Using VASP at the r2SCAN level, we searched for the biaxial strain in the (0001) plane giving MoP (WC type) a volume per atom of 14.256 Å³, within 0.020 Å³. The settings open to us are limited to -1.5, -1, -0.5 and 0 %.

At 0 % the result is 14.419 Å³.

At this stage the value is too high. Given that stretching a crystal usually gives it more volume, the next setting is −0.5 %, at 14.317 Å³.

A straight line through the last two runs reaches the target at about −0.80 %. The nearest available setting is −1 %, which gives 14.216 Å³.

The target of 14.256 Å³ is bracketed by −1 % and −0.5 %, which sit next to each other among the settings. Neither result is within the tolerance. −1 % is the nearer, at 14.216 Å³, and a straight line between the two reaches the target at about −0.80 %.